Task: find the strain along [010] under uniaxial stress that gave Ba4Ti3O10 (Cmce) a minimum direct gap of 1.929 eV, to within 0.020 eV. The calculations were done with PBEsol in Quantum ESPRESSO 7.5. Calculations were limited to the settings -2.25, -1.5, -0.75 and 0 %.

The search started with a run at 0 %, which gave 2.067 eV. With the first run at the end of the available range and its result too high, every remaining candidate lay on one side. We took -1.5 % next and obtained 1.965 eV. The linear estimate from the last two runs was about -2.03 %. The closest setting available was -2.25 %, and it gave 1.887 eV. We found that the target of 1.929 eV fell between the results for -2.25 % and -1.5 %, which were adjacent settings. Neither was within the tolerance. The best available setting was therefore -1.5 %, with 1.965 eV, and a straight line between the two results suggested about -1.85 %.